Finding the biaxial strain in the (100) plane that gives GaAlN2 (Cm) the wanted band gap

The question for GaAlN2 (Cm) is at which biaxial strain in the (100) plane its band gap reaches 5.056 eV, within 0.020 eV. I am answering it with PBE0@PBE calculations in GPAW. All structures were relaxed beforehand with PBEsol, and I kept them fixed for the calculations reported here. I have set up calculations at -2, -1, 0, +1 and +2 % only. Settings between these values are not possible.

My first calculation was at -2 %. The result is 5.107 eV.

Since the first value, taken at one end of the available settings, was too high, the remaining candidates all lie on a single side. Next comes -1 %, and it gives 5.060 eV.

Since this is within the tolerance, no further runs were needed.